# The volume per atom of crystals that contain potassium and the choice of a suitable crystal

Using PBEsol in the unnamed plane-wave code, the volume per atom is calculated for one candidate after another, in order to find which of 15 crystals that contain potassium reaches 33.873 Å³ within 0.900 Å³.

The table below lists the mean atomic mass of each candidate, which is already known.

| candidate | structure | mean atomic mass (u) |
|---|---|---|
| KNbO3 | R3m | 36.00 |
| K2Mg3Ga3 | R3m | 45.03 |
| K4CdAsP | R3m | 53.53 |
| RbKAl2Br8 | Cmmm | 68.15 |
| KSi2BO6 | P2_12_12_1 | 20.21 |
| KNaAl2Te4 | I422 | 78.31 |
| KInTe2 | I4/mcm | 102.28 |
| KErZnH6 | P3m1 | 30.87 |
| K3Ta2NbS9 | P4/mmm | 57.38 |
| KBe2BO3F2 | R32 | 17.10 |
| KNbO3 | C2/m | 36.00 |
| RbKNb2O6 | R3m | 40.64 |
| KLaRuO4 | I4mm | 49.01 |
| K6MnCl8 | Fm-3m | 38.21 |
| K4HfCO6 | Imm2 | 36.91 |

The choice is guided by earlier results for crystals that contain potassium: where the mean atomic mass is higher, the volume per atom is mostly larger as well. The first candidate is KErZnH6, whose volume per atom comes out as 9.855 Å³. To raise the result, the search moves to a higher mean atomic mass: KNaAl2Te4, with 78.31 u, gives 29.582 Å³. The value is too low. Taking KInTe2 next, whose mean atomic mass is 102.28 u and thus higher, gives 33.252 Å³. This crystal therefore satisfies the condition, and the search ends after three runs.